The question is which of 14 films with (110) faces has an ionisation energy of 5.99 eV, to within 0.08 eV. Candidates are calculated one after the other with WC in GPAW 26.7.0. All calculations start from structures that had been relaxed with PBEsol.

For each candidate, earlier calculations provide the band gap. They are summarised below.

```
candidate,crystal structure,film,band gap (eV)
Zr3Hf2O10(110),–,"7 Å, Hf at the surface",3.3
BN(110),zinc blende,7.6 Å,2.4
Zr3Sn2O10(110),–,"7 Å, Sn at the surface",2.6
MgZnO2(110),–,"8 Å, Zn at the surface",1.3
BP(110),zinc blende,8.0 Å,0.5
B3P2N(110),–,"10 Å, N at the surface",0.7
CdS(110),zinc blende,14.4 Å,1.4
InSb(110),zinc blende,13.8 Å,0.6
Hg2TeSe(110),–,"9 Å, Te at the surface",0.5
Hg2SeS(110),–,"9 Å, S at the surface",0.6
NaCl(110),rock salt,5.9 Å,4.1
Pb2SeS(110),P4/mmm,9.0 Å,0.6
K2Tl3I5(110),–,"15 Å, K at the surface",1.7
SiGe(110),zinc blende,"9.8 Å, H-capped",1.1
```

The choice among candidates rests on a trend seen earlier for films with (110) faces. There, a higher ionisation energy mostly accompanies a larger band gap. SiGe(110) is calculated first. The result is 4.41 eV. The result is below the target. Moving to a larger band gap leads to Zr3Hf2O10(110), whose band gap is 3.3 eV. The calculation gives 6.10 eV. The target lies below this value. The next crystal should have a smaller band gap, and Zr3Sn2O10(110), at 2.6 eV, is chosen. Its result is 6.87 eV. With Zr3Sn2O10(110), the value moved away from the target instead of toward it. The band gap does not account for everything. The search is continued. Since the result is too high, a candidate with a smaller band gap is chosen. CdS(110) has a band gap of 1.4 eV and gives 6.03 eV. This crystal meets the target of 5.99 eV within the tolerance. Four runs were needed in total.